For Zr2TiGeO8 (Cm), we want a band gap of 3.49 eV (within 0.01 eV) and ask which biaxial strain in the (010) plane gives it. Calculations with r2SCAN in VASP were used to find out. Our choice was restricted to the settings we could actually run, which were -3.6, -2.4, -1.2 and 0 %.

We started at 0 % and got 3.42 eV. The value from the first run, at the extreme setting, was too low. With only one direction left to go, we moved on to −1.2 %. This run gave 3.49 eV. The result at −1.2 %, 3.49 eV, is within the tolerance, so −1.2 % is our answer. The search took two runs.